The question is at which share of Na replaced by Li the electronic permittivity of Na4AgBr2Cl3 (Immm) reaches 3.167, within 0.030. I answered it with PBEsol calculations in the unnamed code. Only the following settings are available for the runs: 0, 25, 50, 75 and 100 %.

A first calculation at 50 % comes out at 3.378. Too high, but a single run doesn't show the trend. A second run at 75 % gives 3.483.

The change went the wrong way, so the next setting is 0 %, on the other side, giving 3.153. The result is within the tolerance around the target, which ends the search after three runs.